### Finding the biaxial strain in the (001) plane at which Hf2P3I3 (Pm) has a given volume per atom

We want the volume per atom of Hf2P3I3 (Pm) to be 24.6 Å³, within 0.1 Å³. The question is which biaxial strain in the (001) plane gives this. Calculations with PBE+D3(BJ) in VASP 6.6.1 answer it. The allowed settings are -0.8, 0, +0.8 and +1.6 %. We cannot run a calculation at any other setting.

First, a run at +0.8 %. This gives 25.1 Å³. The value so far is too high. We know that stretching a crystal usually gives it more volume. So the next setting is 0 %, on the side this points to. It gives 24.9 Å³. Fit a straight line to the last two points. The target falls at about -1.20 %. So the next run is at -0.8 %. It gives 24.6 Å³. This value is close enough to the target of 24.6 Å³. The search stops here.